## Locating the biaxial strain in the (001) plane that yields a desired volume per atom for ZrHfTi2Si8 (Cm)

We determine the biaxial strain in the (001) plane at which ZrHfTi2Si8 (Cm) attains a volume per atom of 15.65 Å³ to within 0.02 Å³, using PBE in VASP 6.6.1. Runs can be carried out only at 0, +0.8, +1.6 and +2.4 %, with no intermediate settings.

The search begins at 0 %, with a result of 15.48 Å³. The value obtained so far is too low. It is known that stretching a crystal usually gives it more volume, so the search moves to +1.6 % and obtains 15.81 Å³.

Linear estimation from the two latest runs gives about +0.82 %. The nearest available setting is +0.8 %, which returns 15.65 Å³. The search is complete after three runs, since this value matches the target within the tolerance.